Target: a mean nearest-neighbour distance of 2.6926 Å, within 0.0200 Å. Candidates: 16 crystals of space group P4/mmm that contain copper. Each is calculated with PBEsol in GPAW 26.7.0, one at a time.

We already have the mean atomic mass for every candidate, as follows.

| candidate | mean atomic mass (u) |
|---|---|
| NiCu3 | 62.33 |
| TaAl2Cu | 74.61 |
| LaMnCu2 | 80.23 |
| Cu2PtW | 126.50 |
| Cs2CuAsBr6 | 88.37 |
| Sc2V2CuPt | 75.07 |
| NiCu2Ru | 71.71 |
| CdCuO2 | 51.99 |
| GaCuSeS | 61.08 |
| Cs2CuSbBr6 | 93.05 |
| Al2CuIr | 77.43 |
| CaCuS2 | 41.94 |
| Cs2CuBiBr6 | 101.78 |
| InCu2Sb | 90.92 |
| Al4CuRh | 45.73 |
| Cu3Ru | 72.93 |

The choice is guided by earlier results for crystals of space group P4/mmm that contain copper. In these, the mean nearest-neighbour distance is mostly larger where the mean atomic mass is higher.

First candidate: NiCu3. Result: 2.4857 Å. To bring the value up, a crystal with a higher mean atomic mass is chosen. This is Cs2CuAsBr6 (88.37 u), which gives 2.8346 Å. Drawing a straight line through the last two results gives a mean atomic mass near 77.77 u. Next is Al2CuIr, with 77.43 u. It gives 2.5706 Å. The linear estimate for the mean atomic mass is about 82.49 u. LaMnCu2 comes closest among the remaining candidates, at 80.23 u. Result: 2.6919 Å. That is within the tolerance, so this crystal is the one sought. The search took four runs.